Finding a crystal with a given band gap among crystals of four elements

Which of 12 crystals of four elements has a band gap of 6.3 eV, within 0.1 eV? We calculated the band gap one candidate at a time with HSE06@PBE in GPAW. All structures were relaxed with r2SCAN before these calculations. Below, each candidate is shown with its known mean atomic mass.

<table>
<tr><th>candidate</th><th>mean atomic mass (u)</th></tr>
<tr><td>Cs2CdPbCl6 (P4/mmm)</td><td>80</td></tr>
<tr><td>Al4GaP4N (Imm2)</td><td>32</td></tr>
<tr><td>LiCNO (R3m)</td><td>12</td></tr>
<tr><td>MgSnSeC (I2_12_12_1)</td><td>58</td></tr>
<tr><td>K2NbSbO6 (Pmm2)</td><td>39</td></tr>
<tr><td>SrAgHS (P4/nmm)</td><td>57</td></tr>
<tr><td>AlGaIn6Se8 (Amm2)</td><td>89</td></tr>
<tr><td>NaZr2BiO6 (P4mm)</td><td>51</td></tr>
<tr><td>CsCdBrCl2 (P4/mmm)</td><td>79</td></tr>
<tr><td>BaMgSn2O6 (P4/mmm)</td><td>50</td></tr>
<tr><td>Cs2SnPbBr6 (P4/mmm)</td><td>107</td></tr>
<tr><td>AlTlCdTe4 (I-4)</td><td>122</td></tr>
</table>

For crystals of four elements, earlier results show a smaller band gap mostly where the mean atomic mass is higher, so this trend guides the search. The search began with AlTlCdTe4, with a result of 1.0 eV. Since the result is too low, we chose LiCNO, whose mean atomic mass is lower at 12 u, and obtained 6.3 eV. The result falls within the tolerance, so this is the crystal the search was looking for.